The aim is to find the biaxial strain in the (0001) plane at which WMoTe4 (P-6m2) has an in-plane stress of 1.851 GPa, within 0.500 GPa. Method: rev-vdW-DF2 in VASP 6.6.1. Calculations can be done at -3, -1.5, +1.5 and +3 % and at no other setting.

A run at −1.5 % yields −2.413 GPa. The current value is too low. It is known that more stretching needs more tensile stress. This points to +3 %, and the run there gives 4.118 GPa.

A straight line through the two latest runs points to about +1.4 %. The run at +1.5 %, closest to it, gives 2.168 GPa. This meets the target of 1.851 GPa within the tolerance, and the search ends after three runs.

The runs, in the order in which they were carried out, are as follows.

| strain (%) | in-plane stress (GPa) |
|---|---|
| −1.5 | −2.413 |
| 3 | 4.118 |
| 1.5 | 2.168 |